To find a crystal with a formation energy of -0.317 eV/atom, within 0.060 eV/atom, among 13 crystals of three elements, we calculate the formation energy of the candidates one by one, with r2SCAN in VASP.

From earlier calculations we already know the mean nearest-neighbour distance of every candidate. They are collected here.

```
candidate          mean nearest-neighbour distance (Å)
TiNb2N3 (P4/mmm)                                  2.17
Al4Co3Rh (Im-3m)                                  2.49
TiSnS4 (Imma)                                     2.47
In6SbN5 (Cm)                                      2.22
CdPbO3 (R-3)                                      2.17
ScGaN2 (R3m)                                      1.99
Ca2Co2O5 (P4/mmm)                                 2.03
CsCd4P3 (P4/mmm)                                  2.80
LiY2Si2 (P4/mbm)                                  2.70
Co2NiSe4 (spinel)                                 2.31
MgGaNi2 (Heusler)                                 2.53
Al2TeS2 (I4_1md)                                  2.34
Zr3Ge4Sn (P-43m)                                  2.66
```

For crystals of three elements, earlier results suggest that where the mean nearest-neighbour distance is larger, the formation energy is mostly higher as well. That points us toward the next candidate.

We start with Ca2Co2O5, which gives -2.040 eV/atom. Since the value is too low, we pick a candidate with a larger mean nearest-neighbour distance. That is LiY2Si2, at 2.70 Å, which yields -0.728 eV/atom. We are below the target, so we move to a larger mean nearest-neighbour distance and take CsCd4P3 (2.80 Å). The result is -0.282 eV/atom. That matches the target of -0.317 eV/atom, so this crystal is the one sought.